The aim here is to find the strain along [111] under uniaxial stress at which Sr2LiReO6 (Fm-3m) has a volume per atom of 12.144 Å³, within 0.010 Å³, using r2SCAN+SOC calculations in the unnamed code. Only the settings 0, +1, +2 and +3 % are available for runs in this workflow.

We start at 0 %, which gives 12.079 Å³. At this point the result is too low. It is known that stretching a crystal usually gives it more volume, so the search moves to +1 %, obtaining 12.149 Å³. With this value inside the tolerance, the workflow finishes.